Setting the band gap of SiGeO4 (P-42_1m) by biaxial strain in the (001) plane

The aim here is to find the biaxial strain in the (001) plane at which SiGeO4 (P-42_1m) has a band gap of 4.74 eV, give or take 0.02 eV. Each run uses HSE06@PBE in GPAW. For the record, PBEsol was used to relax the crystal structures before these values were calculated. For this, the options are -1, 0, +1 and +2 %, with nothing outside that list.

First up is 0 %, giving 4.96 eV. Since the result is above the target and one run cannot show the way, the next run is at -1 %. It comes out at 5.09 eV.

Using a straight line through the two latest runs, the estimate is about +1.7 %. The nearest setting available is +2 %. Result: 4.73 eV. So the answer is +2 %, with a result of 4.73 eV. It took three runs to get there.